The question is which of 12 crystals of space group Pm has an effective electron mass of 0.322 mₑ, within 0.020 mₑ. We calculate the effective electron mass one candidate at a time, with LDA in SIESTA 5.4.2. The table below gives the minimum direct gap of the candidates, as found in earlier calculations.

```json
[
  {"candidate": "MgZn3Cd4O8", "minimum direct gap (eV)": 0.33},
  {"candidate": "Al8Te3Se3S2", "minimum direct gap (eV)": 0.78},
  {"candidate": "MgCdSn2O4", "minimum direct gap (eV)": 1.15},
  {"candidate": "ZrSi2GeSn2N8", "minimum direct gap (eV)": 1.56},
  {"candidate": "ZnCd2HgS4", "minimum direct gap (eV)": 0.86},
  {"candidate": "Cd4SeS3", "minimum direct gap (eV)": 1.01},
  {"candidate": "Ga2In6Se5S3", "minimum direct gap (eV)": 0.47},
  {"candidate": "Zn5HgS6", "minimum direct gap (eV)": 1.48},
  {"candidate": "Sn4TeSeS2", "minimum direct gap (eV)": 0.68},
  {"candidate": "Zn5HgTe6", "minimum direct gap (eV)": 0.78},
  {"candidate": "Zn5HgSe6", "minimum direct gap (eV)": 0.66},
  {"candidate": "Li2H2SO", "minimum direct gap (eV)": 3.18}
]
```

Earlier results for crystals of space group Pm show that those with a larger minimum direct gap mostly have a larger effective electron mass, and this guides the choice.

1. The first candidate is Cd4SeS3, and its effective electron mass comes out as 0.103 mₑ.
2. The result falls short of the target. Next comes Zn5HgS6, with a larger minimum direct gap of 1.48 eV, and it gives 0.144 mₑ.
3. That is too low, so we turn to a crystal with a larger minimum direct gap: ZrSi2GeSn2N8, whose minimum direct gap is 1.56 eV. It gives 0.324 mₑ.

That matches the target of 0.322 mₑ, so this crystal is the one sought.